This search varies the biaxial strain in the (0001) plane for KNaI2 (R-3m). The target is a volume per atom of 36.34 Å³, give or take 0.10 Å³. The calculations use PBEsol in GPAW. Calculations can be done for -3, -1.5, 0, +1.5 and +3 % and for no other setting.

The first run, at 0 %, gives 37.52 Å³. So far the result is too high. Since stretching a crystal usually gives it more volume, the next run uses -3 %. The result is 36.35 Å³. This is within the tolerance of the target, 36.34 Å³. The search ends here, after two runs.